The task is to bring the mean nearest-neighbour distance of Bi2Sb2Te3Se3 (R3m) to 2.9747 Å, within 0.0009 Å, by changing the strain along [1-100] under uniaxial stress. Each run is a PBE+D3(BJ) calculation in VASP. The choice is limited to -2, -1, 0, +1 and +2 %. A run at a setting in between is not possible.

At 0 %, the first run gives 2.9818 Å. With the value too high, and knowing that stretching a crystal usually moves its atoms apart, we choose -1 %. This run gives 2.9745 Å.

We have reached the target. The setting is -1 %, and the value is 2.9745 Å. An interpolation between the runs puts exactly 2.9747 Å at about -0.97 %.